We want to know the biaxial strain in the (0001) plane for which the mean nearest-neighbour distance of Zn2Cd3Hg2Te7 (R3m) comes to 2.807 Å within 0.001 Å. Calculations with PBE, carried out in VASP, will tell us. You are limited to the settings 0, +0.75, +1.5 and +2.25 %, and no runs can be made at values in between.

As a starting point we take +0.75 %, and the result is 2.800 Å.

Since the value is too low and stretching a crystal usually moves its atoms apart, there is no need to test settings on the other side. The next run, at +2.25 %, produces 2.811 Å.

The linear estimate based on the last two runs is about +1.70 %. Since +1.5 % is the nearest setting we have, we run there and find 2.807 Å.

That is close enough to the target of 2.807 Å, and the search stops after three runs.